A search was made for the pressure at which the density of AlAgO2 (P6_3/mmc) equals 6.47 g/cm³ to within 0.01 g/cm³, using PBEsol as implemented in VASP. Only the settings 0, 2, 4 and 8 GPa can be examined, as the runs are restricted to these values.

The value obtained at 0 GPa, the starting point, is 6.32 g/cm³. It is known that pressure raises the density. As the result so far was too low, the search continued with 4 GPa, yielding 6.47 g/cm³. This lies within the tolerance, and the search ended there.